Using the unnamed code with PBEsol, we calculate the basal-plane Drude plasma energy of 11 crystals that contain titanium, one at a time, looking for a value of 3.5 eV within 0.1 eV. For each candidate the Fermi velocity is known from earlier work, and the values are shown below.

| candidate | structure | mean Fermi velocity (×10⁵ m/s) |
|---|---|---|
| LiTiTe2 | P-3m1 | 3.101 |
| TiNbC2 | P-3m1 | 4.775 |
| TiTaB2 | P4/mmm | 7.054 |
| ZrTiN2 | R3m | 4.373 |
| HfTiC | R3m | 3.261 |
| TiAl2W | P4/mmm | 3.453 |
| TiGa3 | I4/mmm | 5.557 |
| Ti2AlN | R3m | 3.480 |
| TiCuAgRu | I-4m2 | 3.020 |
| TiAl3 | I4/mmm | 4.599 |
| TiRu2Ge | P4/mmm | 3.344 |

For crystals that contain titanium, previous calculations suggest that the Fermi velocity and the basal-plane Drude plasma energy tend to rise together. We choose the next candidate on that basis.

We start with TiCuAgRu. Its basal-plane Drude plasma energy is calculated to be 2.4 eV. Too low. A higher Fermi velocity should help, so ZrTiN2 is next, with a Fermi velocity of 4.373 ×10⁵ m/s. It gives 4.3 eV. From a straight line through the two most recent results, we need a Fermi velocity of about 3.803 ×10⁵ m/s. Ti2AlN, with 3.480 ×10⁵ m/s, is the closest of the remaining candidates and gives 4.1 eV. The result is above the target, so we move to a crystal with a lower Fermi velocity. We choose LiTiTe2 (3.101 ×10⁵ m/s), which gives 3.2 eV. The last two results, joined by a straight line, point to a Fermi velocity near 3.227 ×10⁵ m/s. We therefore try HfTiC (3.261 ×10⁵ m/s), the nearest remaining candidate, and obtain 4.0 eV. Over five runs, no crystal matched. Taking the results and the search rule together, the Fermi velocity of the crystal sought ought to lie between 3.101 ×10⁵ m/s and 3.261 ×10⁵ m/s. No candidate left untried has a value in that range, so the search ends here. The best result was 3.2 eV, for LiTiTe2.